A worked search: density of states near the Fermi level across crystals of space group P3m1 that contain germanium

The task is to find which of 10 crystals of space group P3m1 that contain germanium has a density of states near the Fermi level of 0.509 states/eV per atom, within 0.020 states/eV per atom. We shall calculate the density of states near the Fermi level with PBE in the unnamed plane-wave code, taking one candidate after another.

The following table gives the mean atomic mass of each candidate. These values are already known.

| candidate | mean atomic mass (u) |
|---|---|
| AuGe2SbTe5 | 122 |
| TaSi2Ge2C | 66 |
| CoNiRuGe6 | 73 |
| Si2Ge2PbC | 70 |
| Si3GeSnC3 | 39 |
| Ge2Pb3C | 130 |
| Si2Ge5Sn | 67 |
| MgCd2GeO4 | 48 |
| SnGeSiC | 58 |
| Si3GeSn2C4 | 44 |

In earlier results for crystals of space group P3m1 that contain germanium, the mean atomic mass and the density of states near the Fermi level mostly rise together, with a higher mean atomic mass going with a higher density of states near the Fermi level. This tells us which candidate to pick. Our first calculation is for Si2Ge2PbC, and it gives 0.304 states/eV per atom. That is too low, so we pick a crystal with a higher mean atomic mass: AuGe2SbTe5, whose mean atomic mass is 122 u. It gives 0.643 states/eV per atom. The result is above the target, so the next candidate should have a lower mean atomic mass. We choose CoNiRuGe6, with 73 u, and get 0.496 states/eV per atom. That is close enough to the target of 0.509 states/eV per atom, so the search ends with this crystal.